Our question is which of 14 crystals that contain nitrogen has a density equal to 14.4 g/cm³, within a tolerance of 0.3 g/cm³. We answer it by calculating one candidate at a time, with SevenNet-l3i5 in SevenNet. The following table lists the known mean atomic mass of each crystal.

```
candidate   structure  mean atomic mass (u)
Y2Sc3N5          R-3m                 38.27
AlGa2N3            Cm                 34.74
Sc3AlInN5        Imm2                 34.67
HfWCN            P3m1                 97.09
ScHf4N5          I4/m                 82.90
Zr2HfCN2         P3m1                 66.83
Ta4Ru2C3N3      P-62m                 83.67
ZrNb3C2N2        P3m1                 52.75
ScInN2           C2/m                 46.95
ZrMoN2           R-3m                 53.80
In2SbN           P3m1                 91.35
AlGaIn6N8          Cm                 56.11
Ga3AlN4          C2/m                 36.52
Zr2CN           P-6m2                 52.12
```

To choose among the candidates, we can draw on earlier results for crystals that contain nitrogen. In these, crystals with a higher mean atomic mass mostly have a higher density.

A first calculation is made for ScInN2. The result is 6.3 g/cm³. This is too low, so we next choose a crystal with a higher mean atomic mass: HfWCN, whose mean atomic mass is 97.09 u. It gives 14.5 g/cm³. This is the crystal we were looking for, and the search ends here after two runs.